The question was which of 12 films with (001) faces that contain oxygen had a surface energy of 1.05 J/m², within 0.05 J/m². I calculated the surface energy for one candidate at a time with SevenNet-l3i5 in SevenNet.

For each candidate, the mean nearest-neighbour distance from earlier calculations is shown in the table.

| candidate | crystal structure | film | mean nearest-neighbour distance (Å) |
|---|---|---|---|
| SnO2(001) | P4_2/mnm | 4.8 Å | 2.00 |
| GaInO3(001) | C2/m | 17.7 Å | 1.92 |
| SiO2(001) | P4_12_12 | 8.9 Å | 1.60 |
| Sr2AgO4(001) | I4/mmm | 6.2 Å | 2.25 |
| RhO2(001) | rutile | 7.8 Å | 1.90 |
| Ta2O5(001) | C2/c | 8.0 Å | 1.85 |
| ZnSnO3(001) | C2/m | 15.1 Å | 1.99 |
| SrMgO2(001) | Pnma | 5.4 Å | 2.05 |
| Sr2CuO3(001) | Immm | 18.8 Å | 2.15 |
| TiGeO4(001) | P-42_1m | 11.8 Å | 1.86 |
| Ba2HfO4(001) | I4/mmm | 6.8 Å | 2.32 |
| NaGdO2(001) | I4_1/amd | 10.6 Å | 2.31 |

For films with (001) faces that contain oxygen, a larger mean nearest-neighbour distance had mostly gone with a lower surface energy in earlier results. I chose candidates with that in mind.

I started with SnO2(001), which gave 1.91 J/m². Since the value was too high, I went for Ba2HfO4(001), with a larger mean nearest-neighbour distance of 2.32 Å. It came out at 0.49 J/m². Joining the last two results with a straight line gave about 2.19 Å for the mean nearest-neighbour distance needed. I picked Sr2CuO3(001) (2.15 Å), the nearest one left, and got 0.59 J/m². Since the value was too low, I went for SrMgO2(001), with a smaller mean nearest-neighbour distance of 2.05 Å. It came out at 0.99 J/m². After four runs, I stopped the search with nothing found. The target was 1.05 J/m². The results and the search rule put the wanted mean nearest-neighbour distance between 2.00 Å and 2.05 Å, and no candidate left untried had a mean nearest-neighbour distance there. The nearest we got was SrMgO2(001), with 0.99 J/m².